## Selecting from crystals of space group I4mm by formation energy

Of 16 crystals of space group I4mm, the aim was to identify one with a formation energy of −0.593 eV/atom, to within 0.100 eV/atom. The formation energy was obtained with PBEsol in VASP, candidate by candidate.

The table below lists the mean nearest-neighbour distance of the candidates, as obtained in earlier calculations.

| candidate | mean nearest-neighbour distance (Å) |
|---|---|
| Ni6SbSe2 | 2.390 |
| Ba3HfSnO7 | 2.236 |
| GaAuSn | 2.853 |
| MgTi2PbO6 | 1.929 |
| SrMnInO4 | 2.021 |
| Ba3NbAlO7 | 2.131 |
| ZrHfVN3 | 2.146 |
| AlCuPt | 2.568 |
| InCuAg | 2.729 |
| KMnTlF4 | 2.244 |
| Hf2TiNb2C5 | 2.198 |
| SrCuSnO4 | 2.072 |
| CaMgMnO4 | 1.920 |
| K3NaBr2O | 2.603 |
| CoNiMoSi6 | 2.320 |
| SrPd2GeAs | 2.675 |

The choice was guided by earlier results for crystals of space group I4mm, in which a larger mean nearest-neighbour distance mostly went with a higher formation energy.

1. The calculation for Ba3NbAlO7, the first candidate, gave −2.947 eV/atom.
2. As the result lay below the target, GaAuSn was taken next for its larger mean nearest-neighbour distance of 2.853 Å, and it gave −0.061 eV/atom.
3. A linear estimate from the last two results put the target near a mean nearest-neighbour distance of 2.720 Å. The closest remaining candidate was InCuAg (2.729 Å), which gave 0.029 eV/atom.
4. For InCuAg the result went the wrong way, which showed that the mean nearest-neighbour distance alone did not determine the outcome. The search was nevertheless continued. To bring the value down, the search moved to a smaller mean nearest-neighbour distance: AlCuPt, with 2.568 Å, gave −0.577 eV/atom.

The search therefore ended with this crystal, which came within the tolerance of the target.